Among 12 crystals of space group P-4m2, we want one whose maximum atomic spin moment comes to 3.5 μB, within 0.1 μB. The calculations use PBEsol in VASP 6.6.1, one candidate at a time.

The table below lists the mean nearest-neighbour distance for each candidate, taken from earlier calculations.

```
candidate	mean nearest-neighbour distance (Å)
Mn3In2Co3	2.654
AlFeNi3Pd3	2.573
Mn3Al2Co3	2.476
Y2MnNiPb2	2.835
Co4Ni3Cu	2.429
La2MnCoPb2	2.867
FeCoNi3Pt3	2.558
MnFe2Co2Ni7	2.443
Mn3Ga2Co3	2.507
La3Mn3Al2C2	2.335
Li2CoSe2	2.447
MnFeNi3Ir3	2.550
```

We can use a trend seen in earlier results for crystals of space group P-4m2. Those with a larger mean nearest-neighbour distance mostly have a larger maximum atomic spin moment, which tells us where to look.

We start with Mn3Al2Co3. Its maximum atomic spin moment comes out as 2.4 μB.

That is too low, so next we try a crystal with a larger mean nearest-neighbour distance: Y2MnNiPb2, whose mean nearest-neighbour distance is 2.835 Å. It gives 3.5 μB.

This is the one we were after, with the target of 3.5 μB met, and the search ends after two runs.